**Finding the share of Na replaced by K at which NaH (rock salt) reaches a target Young's modulus**

To find the share of Na replaced by K that brings the Young's modulus of NaH (rock salt) to 27.3 GPa (tolerance 1.0 GPa), we ran a series of PBEsol calculations in VASP. Within this study, runs can be made at 0, 25, 50, 75 and 100 % and at no other setting.

The first run, at 25 %, gives 39.0 GPa. To establish a direction after this too-high value, we calculated at 50 %, obtaining 33.0 GPa. Linear estimation from the last two results places the target near 74 %, so we ran 75 %, which yields 29.7 GPa. From a straight line through the two most recent points, the target lies at roughly 93 %. At 100 %, the closest setting available, we obtain 26.7 GPa. The result agrees with the target of 27.3 GPa within the tolerance, so the search stopped here.